### Setting the volume per atom of Li3Al2Bi2 (C2/m) by variation of biaxial strain in the (100) plane

Using PET-OMAD-S in UPET, runs on Li3Al2Bi2 (C2/m) are made at several values of biaxial strain in the (100) plane until the volume per atom comes to 22.692 Å³, within 0.030 Å³. Only the settings -2.4, -1.6, -0.8 and 0 % were available for the calculations.

At -2.4 %, the result was 22.185 Å³. It is known that stretching a crystal usually gives it more volume. As the present value is too low, the search moved to -0.8 %, which gave 22.535 Å³.

A straight line through the last two runs reaches the target at about -0.08 %. The nearest available setting, 0 %, gave 22.709 Å³. The result agrees with the target of 22.692 Å³ within the tolerance, so no further runs are needed. The search took three runs.